We want to find the share of Cd replaced by Ba that brings the volume per atom of CdF2 (fluorite) to 17.40 Å³, give or take 0.30 Å³, using PBEsol in VASP. Runs can be done at 0, 25, 50, 75 and 100 %, but not at any setting in between or beyond.

Our starting point is 50 %, which gives 15.96 Å³. We are below the target, and with only one run we cannot say which way to go. Trying 75 % gives 17.53 Å³. That is close enough to the target of 17.40 Å³, so the search ends after two runs. Interpolation between the runs places exactly 17.40 Å³ at about 72.9 %.